## Al3In2CuO8 (Cm): biaxial strain in the (001) plane required for a given strain normal to the plane

The aim was to find the biaxial strain in the (001) plane at which the strain normal to the plane of Al3In2CuO8 (Cm) reached 0.921 %, within 0.200 %. This was determined by calculations with SevenNet-l3i5 in SevenNet. The runs were restricted to the following settings: -1.6, -0.8, +0.8 and +1.6 %.

At +0.8 %, the starting point, the result was −0.846 %. −1.6 % was tried next and gave 1.729 %. It had been chosen because the value was too low and because a crystal that is stretched in a plane usually gets thinner across it.

A linear estimate from the last two runs gave about −0.85 %, and the calculation was therefore made at −0.8 %, the nearest setting, yielding 0.859 %. The result lay within the tolerance around the target of 0.921 %, so no further run was made.

The runs were entered in the following table in the order in which they were performed.

| strain (%) | normal strain (%) |
|---|---|
| 0.8 | −0.846 |
| −1.6 | 1.729 |
| −0.8 | 0.859 |